## Finding the pressure at which ReMo3S8 (P-6m2) reaches a target mean nearest-neighbour distance

At which pressure the mean nearest-neighbour distance of ReMo3S8 (P-6m2) comes to 2.3943 Å, within 0.0009 Å, is settled here by calculations with r2SCAN+D3(BJ)-ATM in the unnamed plane-wave code. Only the settings 0, 1.5, 3 and 6 GPa were available for the runs.

A first run is made at 3 GPa and gives 2.3897 Å.

It is known that pressure usually brings the atoms closer together. With the present value too low, the next run therefore uses 0 GPa, which yields 2.3989 Å.

A straight line through the last two runs reaches the target at about 1.5 GPa. The nearest available setting is 1.5 GPa, and it gives 2.3942 Å.

Here the tolerance is met, and the search stops after three runs in total.